At which pressure does the lattice parameter a of ScN (rock salt) reach 4.343 Å within 0.006 Å? Determined by calculations with LDA in CP2K. Of all settings, only 0, 5, 10, 15 and 20 GPa can be used for runs.

Starting at 0 GPa, the result is 4.431 Å.
5 GPa comes next, because the value is too high and pressure usually shortens the lattice parameters. It yields 4.399 Å.
A straight line through the last two results points to about 13.8 GPa. The nearest setting, 15 GPa, gives 4.343 Å.
That matches 4.343 Å within tolerance, and the search stops here, after three runs.